The density of Sn4SeS7 (R3m) should reach 4.543 g/cm³, within 0.004 g/cm³. The strain along [11-20] under uniaxial stress needed for this is found by PBEsol calculations in VASP 6.6.1. The available settings are limited to -1.2, 0, +1.2 and +2.4 %.

We start at 0 % and obtain 4.576 g/cm³.

The result so far is too high. The search continues on the side indicated by the fact that stretching a crystal usually lowers its density, with +1.2 % giving 4.546 g/cm³. This is within tolerance of the target, 4.543 g/cm³, and the search ends after two runs.